Biaxial strain in the (0001) plane needed for a target maximum zone-centre phonon frequency without LO shift of GaInSe2 (R3m)

Aim: find the biaxial strain in the (0001) plane at which the maximum zone-centre phonon frequency without LO shift of GaInSe2 (R3m) reaches 280.81 cm⁻¹, within 0.50 cm⁻¹. Calculations with LDA in CP2K answer this. The choice of setting is limited to -2.4, -1.6, -0.8 and 0 %.

First run at 0 %. Result: 271.11 cm⁻¹.

The first run used a setting at one end of the range. Its value was too low. Only settings on one side remain. The next run uses -1.6 %. It gives 277.91 cm⁻¹.

From the last two runs, a straight line puts the target at about -2.28 %. At -2.4 %, the closest setting, the run gives 280.96 cm⁻¹.

This lies within the tolerance. The search is complete after three runs.